# Search over pressure for a target width of the top valence band in TiO2 (anatase)

We want to know the pressure at which TiO2 (anatase) has a width of the top valence band of 0.89 eV, to within 0.01 eV. The runs below were done with PBE in the unnamed plane-wave code. Results can be looked up for the settings -2, -1, 0, 1.8, 4.2, 9, 18 and 30 GPa, but not for any intermediate setting.

The first run, at 0 GPa, gives 0.84 eV.

This value is too low. With only one run we cannot tell in which direction to move, so we try -2 GPa next and get 0.81 eV.

A linear estimate from the last two runs puts the target near 3.3 GPa. We use the closest available setting, 4.2 GPa, and get 0.87 eV.

We are closer but not yet there, so the next run goes further, to 9 GPa, and gives 0.90 eV.

This meets the target within the tolerance. In total the search took four runs.

An interpolation between the runs suggests that exactly 0.89 eV corresponds to about 7.40 GPa.

Here are all the runs from this section, in the order they were made.

```
pressure (GPa),top valence band width (eV)
0,0.84
-2,0.81
4.2,0.87
9,0.90
```